Task: which of 13 films with (110) faces has a work function of 4.83 eV, within 0.03 eV? We calculate the work function with PBE in GPAW, one candidate at a time.

For each candidate, the mean nearest-neighbour distance is known from earlier work. Here are the values.

| candidate | crystal structure | film | mean nearest-neighbour distance (Å) |
|---|---|---|---|
| AlFe(110) | CsCl type | 8.1 Å | 2.513 |
| HfRu(110) | – | 9 Å, Hf at the surface | 2.740 |
| NbBi(110) | I4_1md | 5.5 Å | 2.787 |
| MoSiGe(110) | I4mm | 4.6 Å | 2.532 |
| NiSiGe(110) | half-Heusler | 5.9 Å | 2.392 |
| Ti2AlGa(110) | Pmmm | 4.6 Å | 2.751 |
| TiNbGe4(110) | F222 | 6.6 Å | 2.560 |
| NbMn2Al(110) | Heusler | 6.4 Å | 2.578 |
| MoB4(110) | Immm | 5.1 Å | 1.807 |
| Li2AgSn(110) | Heusler | 9.2 Å | 2.866 |
| Fe2Ru5(110) | – | 9 Å, Fe at the surface | 2.556 |
| AlFe3(110) | – | 8 Å, Fe at the surface | 2.458 |
| Ti2Al5Ni7(110) | – | 14 Å, Ti at the surface | 2.486 |

For films with (110) faces, earlier results show that a larger mean nearest-neighbour distance mostly goes with a smaller work function. We use this to pick the next candidate. We start with Li2AgSn(110). Its work function comes out as 3.56 eV. The value is below the target. So the next crystal should have a smaller mean nearest-neighbour distance. MoB4(110) has 1.807 Å, and it gives 4.91 eV. This is too high. So we pick a crystal with a larger mean nearest-neighbour distance: NiSiGe(110), with 2.392 Å. It gives 4.83 eV. This matches the target of 4.83 eV. The search ends here.